At which share of Te replaced by S does the volume per atom of HgTe (zinc blende) reach 26.8 Å³, within 0.4 Å³? PBEsol calculations in VASP answer this. Calculations are available only at 0, 25, 50, 75 and 100 %.

At 50 %, the starting point, the result is 29.9 Å³. The value lies above the target, and a probe at 100 % follows to find the direction. It returns 25.5 Å³. A straight line through the last two runs reaches the target at about 85 %. The nearest available setting, 75 %, gives 27.7 Å³. Neither 75 % nor 100 %, two neighbouring settings, gives a result within the tolerance, although the target of 26.8 Å³ lies between them. Setting 75 % is closer, with 27.7 Å³. The target would be reached at about 85 % on a straight line between the two.